**Finding the biaxial strain in the (001) plane that gives NbAlPb2O6 (P4/mmm) a chosen volume per atom**

The goal is to find the biaxial strain in the (001) plane that gives NbAlPb2O6 (P4/mmm) a volume per atom of 12.35 Å³, within 0.02 Å³. Calculations with PBEsol in SIESTA 5.4.2 are used for this. The calculations can only be done at -1, 0, +1 and +2 %.

The first run, at −1 %, gives 12.05 Å³. So far the result is too low. Since stretching a crystal usually gives it more volume, the next setting should be 0 %. The run with 0 % gives 12.19 Å³. A linear estimate from the last two runs puts the target near +1.1 %. The closest setting I can use is +1 %. The result there is 12.34 Å³. This result is within the tolerance of the target. The search ends here.

The runs described so far are listed below. The first run is at the top.

```
strain (%),volume per atom (Å³)
-1,12.05
0,12.19
1,12.34
```